10 films with (11-20) faces that contain germanium are candidates. Target work function: 3.7 eV, within 0.1 eV. Each is calculated in turn with PBE in CP2K 2026.2. Earlier calculations give the mean nearest-neighbour distance of each candidate:

| candidate | crystal structure | film | mean nearest-neighbour distance (Å) |
|---|---|---|---|
| RhGe(11-20) | wurtzite | 5.6 Å | 2.4684 |
| Si3Ge2C(11-20) | P3m1 | 5.4 Å | 2.1657 |
| SrAlGe(11-20) | P-6m2 | 4.3 Å | 2.7617 |
| SiGe2Pb(11-20) | P3m1 | 6.3 Å | 2.5293 |
| SiGe2C(11-20) | P3m1 | 9.0 Å | 2.0936 |
| Si2GeC(11-20) | P3m1 | 5.2 Å | 1.9990 |
| Si4GeC(11-20) | P3m1 | 5.5 Å | 2.1134 |
| Ge2Sb3(11-20) | – | 11 Å, Ge at the surface | 2.7248 |
| Ge2As3P5(11-20) | – | 9 Å, Ge at the surface | 2.4092 |
| CaSiGe(11-20) | R3m | 7.8 Å | 2.6116 |

For films with (11-20) faces that contain germanium, earlier results link a larger mean nearest-neighbour distance mostly to a smaller work function, which guides the next choice. Run 1 is SiGe2Pb(11-20), with work function at 4.6 eV. To bring the result down, Ge2Sb3(11-20) was tried, having a larger mean nearest-neighbour distance of 2.7248 Å. It gives 4.4 eV. The result is too high, so SrAlGe(11-20) follows, its mean nearest-neighbour distance larger at 2.7617 Å. Result 3.4 eV. The search stops here. Judging by the results so far and the rule that guided the search, the wanted crystal has a mean nearest-neighbour distance between 2.7248 Å and 2.7617 Å. None of the candidates not yet tried is in that range. The closest so far is SrAlGe(11-20), with 3.4 eV.